Among 11 crystals that contain indium, a crystal with a maximum zone-centre phonon frequency without LO shift of 1149.35 cm⁻¹, within 20.00 cm⁻¹, is sought. Calculations with PET-OMAD-S in UPET 0.3.1 are carried out for one candidate after another. The mean nearest-neighbour distance of each candidate, known from earlier calculations, is listed in the following table.

| candidate | structure | mean nearest-neighbour distance (Å) |
|---|---|---|
| Ga2In3SbN6 | P3m1 | 2.0610 |
| Ga2In4Sb5N | P3m1 | 2.5641 |
| YInPd2 | Heusler | 2.8959 |
| Na2InCuP2 | P-4m2 | 2.7072 |
| HfInAg2 | Heusler | 2.8889 |
| In2TeC | R-3m | 2.5878 |
| ScInN2 | R3m | 2.1043 |
| GaInSbN | Pm | 2.1626 |
| In3B3AsN5 | P3m1 | 1.8339 |
| Li2InPb | P4/mmm | 2.9724 |
| AlGa2InP4 | I-42m | 2.3842 |

The choice was guided by earlier results for crystals that contain indium, in which the maximum zone-centre phonon frequency without LO shift is mostly lower where the mean nearest-neighbour distance is larger.

First, ScInN2 is calculated, giving a maximum zone-centre phonon frequency without LO shift of 584.43 cm⁻¹. Since the value is too low, a candidate with a smaller mean nearest-neighbour distance is chosen. In3B3AsN5 (1.8339 Å) gives 1143.15 cm⁻¹. The target 1149.35 cm⁻¹ is thereby met, so this crystal was taken as the one looked for.